**Selection of a candidate from crystals that contain aluminium on the basis of volume per atom**

This section describes a search among 12 crystals that contain aluminium for a volume per atom of 19.6 Å³ (tolerance 0.7 Å³). Candidates were calculated sequentially with PET-MAD-S 1.6 in UPET. The mean atomic mass of each candidate is already known and is listed below.

\begin{tabular}{lrr}
\hline
candidate & structure & mean atomic mass (u) \\
\hline
Al4GaP5 & I-4 & 33.3 \\
AlGa3In2Sb6 & Cm & 99.7 \\
HfTiAl4 & F-43m & 55.7 \\
AlGa2B3N6 & Cm & 23.6 \\
Mg14AlSb & P-6m2 & 30.6 \\
AlGa2InSb2As2 & Pm & 84.3 \\
Sc3Al2BN6 & Amm2 & 23.6 \\
AlGa2As2N & P3m1 & 55.0 \\
AlMo3 & Pm-3n & 78.7 \\
Al5AgTe8 & F-43m & 90.3 \\
SrAl3Ge3Pb2H3 & R3 & 67.0 \\
Al5AgS8 & F-43m & 35.7 \\
\hline
\end{tabular}

Earlier results for crystals that contain aluminium show that those with a higher mean atomic mass mostly have a larger volume per atom, and this trend was used to guide the choice of candidates. Starting with Al5AgS8, the calculated volume per atom is 18.5 Å³. The value lies below the target. The next candidate, AlGa2As2N, has a higher mean atomic mass of 55.0 u and yields 18.4 Å³. For AlGa2As2N, the value departs from the target instead of approaching it. The mean atomic mass alone therefore does not account for the trend. Since the result is too low, a candidate with a higher mean atomic mass was selected, namely HfTiAl4 (55.7 u), which gives 16.4 Å³. The calculation for HfTiAl4 runs counter to the rule of thumb, indicating that factors other than the mean atomic mass also play a role. Being below the target, this result points to a higher mean atomic mass. SrAl3Ge3Pb2H3, with 67.0 u, was therefore calculated next and gives 19.9 Å³. At 19.9 Å³, SrAl3Ge3Pb2H3 fulfils the target of 19.6 Å³, and the search ends after four runs.